Which pressure brings the density of Mg3Ag2P2S (P4/mmm) to a set value

For Mg3Ag2P2S (P4/mmm), the density is to be brought to 4.90 g/cm³, within 0.03 g/cm³, by choosing the pressure. Calculations with r2SCAN in VASP 6.6.1 at different settings settle the question. Here the available settings are 0, 4, 8, 12 and 16 GPa, and results exist for no others.

Starting at 16 GPa, the result is 5.11 g/cm³.

As the value we have is too high, we use the fact that pressure raises the density to decide where to go next. This points to 12 GPa, for which the calculation gives 4.97 g/cm³.

Since the last step helped without reaching the target, we continue in the same direction to 4 GPa. The result is 4.63 g/cm³.

The target falls between what 4 GPa and 12 GPa gave, so 8 GPa comes next and gives 4.81 g/cm³.

The search therefore stops without success. The results for 8 GPa and 12 GPa, two neighbouring settings, enclose 4.90 g/cm³, but neither is within the tolerance. We report 12 GPa as the closest, with 4.97 g/cm³, and note that a straight line between the two results reaches the target at about 10.3 GPa.